# Setting the volume per atom of LiZr2S4 (C2/m) by biaxial strain in the (100) plane

For LiZr2S4 (C2/m), we look for the biaxial strain in the (100) plane that brings the volume per atom to 18.9 Å³, to within 0.1 Å³, using PBEsol calculations in Quantum ESPRESSO. For this, the options are -3.6, -2.4, -1.2 and 0 %, with nothing outside that list.

First up is 0 %, giving 19.6 Å³. The value so far is too high. Since stretching a crystal usually gives it more volume, the next run uses −1.2 %, which gives 19.3 Å³. Drawing a straight line through the last two results puts the target near −2.8 %. We run the nearest available setting, −2.4 %, and get 18.9 Å³. This is close enough to 18.9 Å³, and the search ends.